The task is to find, among 12 crystals of space group P-6, a crystal whose mean nearest-neighbour distance is 3.1894 Å, with a tolerance of 0.0400 Å. Each candidate is calculated in turn using PBE in Quantum ESPRESSO.

The candidates, with their known mean atomic mass, are listed in the following table.

| candidate | mean atomic mass (u) |
|---|---|
| ZrWN2 | 76 |
| Ba3Hg3As2P | 133 |
| TaVN2 | 65 |
| Ta2NbN3 | 83 |
| TaNbN2 | 75 |
| V3Ga3N8 | 34 |
| HfMoN2 | 76 |
| La3Mg3GaTl2 | 108 |
| Zr2Pd12Si3Ge | 90 |
| Sr6AlGaN6 | 50 |
| HfCrN2 | 65 |
| HfWN2 | 98 |

For crystals of space group P-6, previous results indicate that the mean nearest-neighbour distance is mostly larger where the mean atomic mass is higher. The search makes use of this when choosing the next crystal. Starting with HfWN2, we obtain a mean nearest-neighbour distance of 2.0741 Å. The result is below the target. We therefore move to a higher mean atomic mass and take Ba3Hg3As2P (133 u), which gives 3.1729 Å. The result fits the target, so this is the crystal in question. In all, two runs were made.